### Screening crystals that contain zirconium by volume per atom

This search uses SevenNet-0 in SevenNet to calculate the volume per atom of 15 crystals that contain zirconium, one at a time, until one comes to 20.4 Å³ within 0.4 Å³.

Each candidate's mean atomic mass is already available. Here they are.

| candidate | structure | mean atomic mass (u) |
|---|---|---|
| Ba2ZrO4 | I4/mmm | 61 |
| Zr3TaGe2C2 | Cmm2 | 78 |
| Zr3Si3N8 | R-3m | 34 |
| CaZrAl2O6 | Imm2 | 28 |
| Ba3Zr2HfO9 | Cmmm | 61 |
| ZrAl2PbSe6 | I-42m | 83 |
| SrCaZrSnO6 | F-43m | 43 |
| Ba2ZrTiO6 | Amm2 | 51 |
| LiZr2BiO6 | R3 | 49 |
| CaZrNbPbO6 | F-43m | 53 |
| ZrTi2O6 | C222 | 31 |
| ZrAs | rock salt | 83 |
| LiZr2BiO6 | P4/mmm | 49 |
| ZrAlCuAg | P4mm | 72 |
| KLaZrNbO6 | F-43m | 46 |

Among crystals that contain zirconium, a higher mean atomic mass has mostly gone with a larger volume per atom in earlier results. That is used here to pick candidates. We start with LiZr2BiO6 (P4/mmm). Its volume per atom comes out at 14.2 Å³. Since the value falls short, we turn to Zr3TaGe2C2, with a higher mean atomic mass of 78 u. The result is 20.2 Å³. This crystal fits the target, and the search ends here.